At what strain along [11-20] under uniaxial stress does the minimum direct gap of Mo2TeSeS2 (P3m1) come to 0.573 eV, within 0.010 eV? This is settled by calculations with PBE+D3(BJ) in VASP. Calculations are available only at -2, -1, 0, +1 and +2 %.

The search starts at 0 %, which gives 0.522 eV. Since the value is too low and one run leaves the direction open, the next run is at -1 %, giving 0.574 eV.

The search thus ends after two runs, the target of 0.573 eV being met within the tolerance. An interpolation between the runs places exactly 0.573 eV at about -0.98 %.